Our goal is to find, among 12 crystals that contain zinc, a crystal with a band gap of 5.082 eV, to within 0.200 eV. The band gap is calculated with PBE0@PBE in GPAW 26.7.0, one candidate at a time. These calculations use structures that were relaxed with a different method, r2SCAN. To guide the choice we have the mean atomic mass for all candidates, as listed here.

```
candidate      structure  mean atomic mass (u)
Zn3Cd3Te4Se2          Pm                   100
Mg2ZnO3            P-3m1                    27
Mg2ZnCdSeS3           Cm                    50
Ba2ZnWO6           Fm-3m                    62
Mg2ZnCdHg2Te6     Pmn2_1                   116
ZnS                 P3m1                    49
SrCa3Zn2As4         Amm2                    64
Zn2BeSeS2           Imm2                    47
ZnGe2SnN4             Cm                    48
ZnAlInO4            Imma                    39
ZnSi2SnO6           C2/c                    34
CdZnS2             P-4m2                    60
```

Among crystals that contain zinc, earlier results show that a higher mean atomic mass mostly comes with a smaller band gap. This guides which candidate we try next.

1. We begin with ZnS. The calculation gives 4.080 eV.
2. As the result falls short of the target, ZnSi2SnO6, with a lower mean atomic mass of 34 u, is calculated next and gives 4.970 eV.

So this crystal is the one we wanted, and we are done.